The question is which of 10 crystals of space group Fm-3m reaches a band gap of 3.66 eV, with a tolerance of 0.10 eV. PW91 calculations in SIESTA test one candidate at a time.

Earlier calculations supply the formation energy for all candidates, which are listed here.

```
candidate,formation energy (eV/atom)
BaSrZr2O6,-3.52
Ba2TiSiO6,-3.01
BaSrHf2O6,-3.59
SrCaTi2O6,-3.39
Ba2ScTaO6,-3.47
Sr3In,-0.26
Cs2CaHgF6,-2.99
Cs2AuPtH6,-0.29
TiCd2SiO6,-2.10
RbW3,1.98
```

Earlier results for crystals of space group Fm-3m link formation energy and band gap: where the formation energy is higher, the band gap is mostly smaller. This rule guides the search.

The search starts with Ba2ScTaO6, which gives 3.00 eV. That lies below the target. Choosing a lower formation energy leads to BaSrHf2O6, at -3.59 eV/atom, which gives 3.58 eV. This crystal is the one that was looked for, so the search ends here.